Calculations with r2SCAN0 in the unnamed plane-wave code were performed for one candidate at a time, in order to identify among 8 crystals that contain chlorine one whose band gap is 5.78 eV, within 0.05 eV. Before the present calculations, all structures had been relaxed using rVV10. For all candidates, the mean atomic mass is known in advance, as listed below.

\begin{tabular}{lr}
\hline
candidate & mean atomic mass (u) \\
\hline
MgCl2 (CdI2 type) & 32 \\
MgMnBr2Cl2 (C2/m) & 52 \\
CoCl2 (C2/m) & 43 \\
SnCl2 (CdI2 type) & 63 \\
MnZnBr2Cl2 (C2/m) & 59 \\
VCl2 (C2/m) & 41 \\
MnCoBr2Cl2 (C2/m) & 57 \\
MnNiBr2Cl2 (C2/m) & 57 \\
\hline
\end{tabular}

For crystals that contain chlorine, earlier results indicate that the band gap is mostly smaller where the mean atomic mass is higher. This was taken into account when the candidates were chosen.

A value of 4.99 eV was obtained for the first candidate, MnZnBr2Cl2.

This result is too low, so a candidate with a lower mean atomic mass was taken next: MgMnBr2Cl2, with a mean atomic mass of 52 u. It gave 5.64 eV.

Too low a result led to the choice of a crystal with a lower mean atomic mass, namely CoCl2 (43 u), which yielded 5.55 eV.

The result for CoCl2 moved away from the target, contrary to the rule of thumb, so the mean atomic mass does not alone determine the outcome. The search was continued. As the value fell short of the target, VCl2, whose mean atomic mass is lower at 41 u, was calculated next and gave 5.75 eV.

This crystal is thus the one that was looked for, and no further candidates were calculated.